**Identification of a crystal with a given mean nearest-neighbour distance from among crystals of space group P-1**

Using PBEsol in VASP 6.6.1, the mean nearest-neighbour distance is calculated for one candidate after another, in order to find which of 12 crystals of space group P-1 reaches 2.4196 Å within 0.0200 Å.

The mean atomic mass is known for every candidate and is given in the following table.

| candidate | mean atomic mass (u) |
|---|---|
| Hf3SnO8 | 65 |
| V2GaInO8 | 35 |
| CaGe2O5 | 33 |
| Ca2MgP2H4O10 | 17 |
| SrGe2O5 | 39 |
| MgGe2O5 | 31 |
| NaMnO2 | 27 |
| Zr7As4O8 | 56 |
| CuIr | 128 |
| ReSb4 | 135 |
| Sr4Hf3NbO12 | 59 |
| TiSiSn2O8 | 37 |

The choice is guided by earlier results for crystals of space group P-1: where the mean atomic mass is higher, the mean nearest-neighbour distance is mostly larger as well.

The first crystal calculated is ReSb4, with a result of 2.6474 Å. The result lies above the target. The next choice is therefore Hf3SnO8, whose mean atomic mass of 65 u is lower. Its result is 2.0417 Å. As the value falls short of the target, the next candidate should have a higher mean atomic mass. This is CuIr, at 128 u, which gives 2.4281 Å. This crystal therefore satisfies the condition, and the search ends after three runs.